This brief records a search for the pressure that brings the density of BaHfTi2O6 (P4/mmm) to 7.5 g/cm³, to within 0.1 g/cm³, using MACE-MPA-0 as implemented in MACE. Calculations are available only at the following settings: 0, 4, 8 and 16 GPa.

The search begins at 0 GPa, which gives 6.9 g/cm³. At this stage the result is too low. It is known that pressure raises the density. The search therefore moves to 8 GPa, where the value is 7.2 g/cm³.

The straight line through the previous two results meets the target at about 16.0 GPa. Taking the nearest available setting, 16 GPa, the value obtained is 7.5 g/cm³. The value is sufficiently close to the target of 7.5 g/cm³, and the search is complete after three runs.